Runs at different values of the strain along [001] under uniaxial stress were performed with SevenNet-l3i5 in SevenNet in order to bring the density of Hf4CN3 (Pmmm) to 13.47 g/cm³, within 0.01 g/cm³. Runs are possible at -2.4, -1.2, 0, +1.2 and +2.4 % only, and no other settings were considered.

The search is started at 0 %, which yields 13.40 g/cm³. It is known that stretching a crystal usually lowers its density. With the value so far too low, -1.2 % was therefore calculated next, giving 13.47 g/cm³. The result therefore agrees with the target of 13.47 g/cm³ within the tolerance, so no further runs were made. In total, two runs were required.